The aim is to find the pressure that brings the change in volume per atom of Ti2PdPtSi4 (Pm) to -4.641 % within 0.200 %, using PBE calculations performed in VASP. The available runs are restricted to the settings 2.5, 5, 7.5 and 10 GPa.

Starting at 2.5 GPa, the calculation returns -1.743 %. Because the initial run was made at the extreme setting and its value was too high, the search could continue in one direction only. At 5 GPa the value is -3.307 %.

A straight line through the last two runs reaches the target at about 7.1 GPa. The nearest available setting is 7.5 GPa, which gives -4.746 %. This lies within the tolerance, and the search is complete after three runs.